# Searching crystals of space group P3_121 for a wanted minimum direct gap

We want to find which of 9 crystals of space group P3_121 has a minimum direct gap of 8.6 eV, within 0.2 eV. We calculate the minimum direct gap for one candidate at a time with WC in GPAW 26.7.0. For the geometry, we rely on a prior relaxation with PBEsol.

The table below lists the known mean atomic mass of each candidate.

| candidate | mean atomic mass (u) |
|---|---|
| BeF2 | 15.7 |
| GaPO4 | 27.4 |
| SiO2 | 20.0 |
| InPO4 | 35.0 |
| InAsO4 | 42.3 |
| ZrO2 | 41.1 |
| BPO4 | 17.6 |
| HfO2 | 70.2 |
| AlPO4 | 20.3 |

Earlier results for crystals of space group P3_121 show that those with a higher mean atomic mass mostly have a smaller minimum direct gap. I use this to guide the choice.

We start with AlPO4, whose minimum direct gap comes out at 5.8 eV. With the result below the target, we turn to a lower mean atomic mass. The candidate BPO4 has a mean atomic mass of 17.6 u and gives 7.4 eV. The value falls short of the target. We therefore try BeF2, which has a lower mean atomic mass of 15.7 u, and obtain 8.6 eV. That is close enough to 8.6 eV, and the search ends with this crystal.